We want the biaxial strain in the (0001) plane that brings the volume per atom of Fe2Ni (P-3m1) to 10.77 Å³, give or take 0.04 Å³. Calculations with CHGNet 0.3.0, run in the chgnet package, are used to find it. Worth bearing in mind that runs are limited to -3.6, -2.4, -1.2 and 0 %.

A first calculation at 0 % comes out at 11.49 Å³. Because stretching a crystal usually gives it more volume, and the current value is too high, -1.2 % is the setting to try next. It gives 11.29 Å³. The last two runs, joined by a straight line, point to roughly -4.3 %. Running at -3.6 %, the nearest available, gives 10.79 Å³. That is within the tolerance of the target, so the search stops here after three runs.

The runs above are tabulated here in the sequence they were done.

| strain (%) | volume per atom (Å³) |
|---|---|
| 0 | 11.49 |
| -1.2 | 11.29 |
| -3.6 | 10.79 |